Among 14 crystals with the zinc-blende structure, a crystal with a minimum direct gap of 0.9 eV, within 0.2 eV, was sought. Candidates were calculated one after another with r2SCAN in the unnamed plane-wave code.

The known values of mean atomic mass for the candidates were:

```
candidate  mean atomic mass (u)
AlSb                      74.37
BN                        12.41
BeTe                      68.31
CsBr                     106.41
InSb                     118.29
InAs                      94.87
CaO                       28.04
AlP                       28.98
AlN                       20.49
BiB                      109.89
ZnSe                      72.18
InP                       72.90
SiC                       20.05
CdTe                     120.00
```

Earlier results for crystals with the zinc-blende structure had shown that those with a higher mean atomic mass mostly had a smaller minimum direct gap. This guided the choice of candidates.

The first candidate was AlP, with a minimum direct gap of 3.9 eV. The value lay above the target. InP, with a higher mean atomic mass of 72.90 u, was calculated next and gave 1.0 eV. With this result, the crystal that had been sought was found after two runs.